# Adjusting share of B replaced by C to reach a target density of states near the Fermi level in YB2 (P6/mmm)

The aim is to find the share of B replaced by C at which the density of states near the Fermi level of YB2 (P6/mmm) reaches 0.29 states/eV per atom, within 0.01 states/eV per atom, using PW91 calculations in ABINIT. These results rest on structures relaxed earlier with r2SCAN. We can run the calculations at 0, 6.25, 12.5 and 25 %, and at no other settings.

At 0 %, the first result is 0.33 states/eV per atom.

Starting from an end setting gave a result that is too high. The search therefore proceeds in the one direction left open, to 12.5 %, where the result is 0.29 states/eV per atom. That is close enough to 0.29 states/eV per atom, and the search stops after two runs.